Which of 11 crystals of two elements has a band gap of 5.79 eV, within 0.03 eV? We calculate the band gap one candidate at a time with WC in Elk 10.4.9. The geometries used here come from an earlier relaxation with PBE.

We already have the mean atomic mass for all candidates, as listed below.

```
candidate    structure  mean atomic mass (u)
HfGe       zinc blende                   126
Ge5As3           Pm-3m                    73
LiCl          wurtzite                    21
VRu          CsCl type                    76
Y2Cl3             C2/m                    57
Si3Ge             P3m1                    39
TaN            WC type                    97
SnO2          P4_2/nmc                    50
SnO2            rutile                    50
Sr3Ca       Cu3Au type                    76
Ni3Pt       Cu3Au type                    93
```

For crystals of two elements, earlier results suggest a simple guide: a higher mean atomic mass usually comes with a smaller band gap.

1. First up is SnO2 (P4_2/nmc). Its band gap is 0.66 eV.
2. Since the result is below the target, we pick a crystal with a lower mean atomic mass, namely LiCl (21 u). It gives 5.79 eV.

That lies close enough to 5.79 eV, so this is the crystal the search was meant to find.